At which pressure does the mean nearest-neighbour distance of Co2NiRuSi8 (R3m) reach 2.268 Å, within 0.001 Å? We answer this with r2SCAN calculations in VASP. The workflow accepts only 0, 2.5, 5 and 7.5 GPa as settings, so the answer has to come from this list.

We begin with 5 GPa, which gives 2.276 Å. So far the result is too high. We know that pressure usually brings the atoms closer together, so the next run uses 7.5 GPa and gives 2.268 Å. The result falls within the tolerance, and we stop after two runs.